### A wanted minimum optical phonon frequency and where to find it among crystals of four elements

Our task is to find, among 13 crystals of four elements, a crystal with a minimum optical phonon frequency of 94.19 cm⁻¹, within 4.00 cm⁻¹. Each candidate is calculated in turn with PET-OMat-S, using UPET 0.3.1.

Earlier calculations provide the bulk modulus for each of the candidates, and we collect these values in the table that follows.

```
candidate	bulk modulus (GPa)
Co2Pd4SiGe2 (Pm)	151
Ti3WCN (Imm2)	186
Ti2NiSe2S2 (Cm)	80
InCuAuSb (P3m1)	79
MnCo2Ni4Pt (Pmm2)	170
Ni5IrWMo (Amm2)	245
TiNb2MoN4 (P3m1)	301
Zn2Sn2As3P (C2)	55
NaVCuN2 (P-4m2)	78
Ga7Sb2As2P3 (R3m)	58
Mg2ZnCdSe4 (P3m1)	47
TaNbAsN (Pc)	130
Al2Ga6PN7 (Cm)	149
```

Our choice is guided by earlier results for crystals of four elements, in which a higher bulk modulus mostly went along with a higher minimum optical phonon frequency.

The search opens with Ti2NiSe2S2, whose calculated minimum optical phonon frequency is 102.98 cm⁻¹. Since the result is too high, Ga7Sb2As2P3 comes next. Its bulk modulus of 58 GPa is lower. The calculation gives 31.41 cm⁻¹. If we draw a straight line through the last two results, the target falls at a bulk modulus of roughly 77 GPa. The closest remaining candidate is NaVCuN2, at 78 GPa, which yields 93.90 cm⁻¹. With this result inside the tolerance, we have found the crystal we were looking for.